For ScGa2InO6 (R3), the biaxial strain in the (0001) plane is sought at which the band gap equals 3.18 eV to within 0.02 eV. The runs were made in VASP 6.6.1 with r2SCAN. The structures used here had been relaxed beforehand with PBE. The choice of setting is confined to -1.5, -0.75, 0, +0.75 and +1.5 %, as runs cannot be performed anywhere else.

A first run was made at 0 %, giving 3.22 eV. The result is too high. Since one run does not show which way to go, a second run was made at +1.5 %, giving 3.02 eV. The target lies between the results at 0 % and +1.5 %, so +0.75 % was tried next. It gave 3.12 eV. With 0 %, the closest result of 3.22 eV is obtained, but it is not within the tolerance. The target of 3.18 eV is enclosed by the results for the neighbouring settings 0 % and +0.75 %. If a straight line is drawn between these two results, the target is reached at about +0.30 %.